This page records a search for the strain along a shortest lattice vector under uniaxial stress that brings the band gap of Mo2SeS3 (single layer) to 1.49 eV (tolerance 0.01 eV), using PBE in VASP. The only settings available for runs are -1.5, -0.75, 0, +0.75 and +1.5 %.

Starting at 0 %, I get 1.61 eV.
The value is above the target. To see which direction lowers it, I ran -1.5 % next and got 1.66 eV.
This went the wrong way, and the next run is at +1.5 % instead, with 1.50 eV.
That is within the tolerance, so the search ends here.

The table below lists every run from this page in the order they were done.

```
strain (%)  band gap (eV)
0                    1.61
-1.5                 1.66
1.5                  1.50
```